Question: at what share of Sn replaced by Sr does the mean nearest-neighbour distance of SnTe (rock salt) reach 3.23 Å, within 0.01 Å? I answered this with PBEsol calculations in VASP. The setting can only take the values 0, 25, 50, 75 and 100 %.

Starting at 100 % gives 3.31 Å.

Result of the first run is too high, and it was taken at the outermost setting. The search therefore continues on the only side left, with 75 %, giving 3.28 Å.

From a linear estimate the target lies at about 33 %, so next is 25 %, the closest available. It gives 3.19 Å.

A straight-line estimate through the last two runs gives about 47 %. Running the nearest setting, 50 %, yields 3.23 Å.

The target was 3.23 Å, and this result is within the tolerance, which ends the search.